We're looking through 8 crystals of space group Ima2 that contain oxygen for an effective electron mass of 0.51 mₑ, with a tolerance of 0.02 mₑ. The effective electron mass of each candidate is calculated with PBEsol in VASP as we go. We can write down the band gap for each candidate, since earlier calculations already give it:

| candidate | band gap (eV) |
|---|---|
| In2Pb2O5 | 1.14 |
| GeO2 | 3.61 |
| MgZn2GeO4 | 1.00 |
| MgZn2CdO4 | 0.88 |
| CO2 | 7.01 |
| Ba2In2O5 | 0.96 |
| TeSeO4 | 2.73 |
| SiO2 | 5.70 |

Here is what guides the choice: among crystals of space group Ima2 that contain oxygen, a larger band gap mostly goes with a larger effective electron mass, going by earlier results. The search opens with TeSeO4, with an effective electron mass of 0.46 mₑ. The result lies below the target. The next candidate therefore has a larger band gap, namely GeO2 at 3.61 eV, and gives 0.51 mₑ. This is the crystal that meets 0.51 mₑ, and we stop.